For HfTaSe4 (single layer), the biaxial strain in its plane is sought that brings the maximum zone-centre phonon frequency without LO shift to 251 cm⁻¹, within 1 cm⁻¹, using PBE calculations in the unnamed code. Calculations are available only at -3, -1.5, 0, +1.5 and +3 %.

A first calculation at 0 % returns 240 cm⁻¹.

This is too low, and a single run does not show which way to go. A second run at -3 % gives 251 cm⁻¹.

This matches the target within the tolerance. The search ends here, after two runs.